This search looks for the pressure that brings the band gap of HgI (I4/mmm) to 2.2 eV, to within 0.1 eV, using DD-RSH-CAM in VASP. The geometry of each crystal came from an earlier relaxation with HSE06+D3, a method other than the one used for the values here. Runs are available at 0, 0.5, 1 and 2 GPa and at no other settings.

Starting at 0 GPa, the calculation returns 2.6 eV.
The search began at the edge of the range, where the result turned out too high. That narrowed the options to settings on one side only, and the following run, with 1 GPa, gives 2.1 eV.
With that, the target of 2.2 eV is met within the tolerance, and two runs turned out to be enough.
Between the runs, the value would hit exactly 2.2 eV at about 0.800 GPa.